Using SevenNet with SevenNet-l3i5, we searched for the biaxial strain in the (001) plane that brought the mean nearest-neighbour distance of Ni7PdSiGe7 (Pm) to 2.3807 Å, within a tolerance of 0.0010 Å. Only the settings -1.6, -0.8, 0, +0.8 and +1.6 % were available for the calculations.

The search began at 0 %, which gave 2.3700 Å. It is known that stretching a crystal usually moves its atoms apart. As the current value was too low, +0.8 % was tried next and yielded 2.3755 Å. A straight line through the last two runs reached the target at about +1.56 %. The nearest available setting, +1.6 %, gave 2.3808 Å. The result was accordingly accepted as matching the target of 2.3807 Å, and the search was stopped.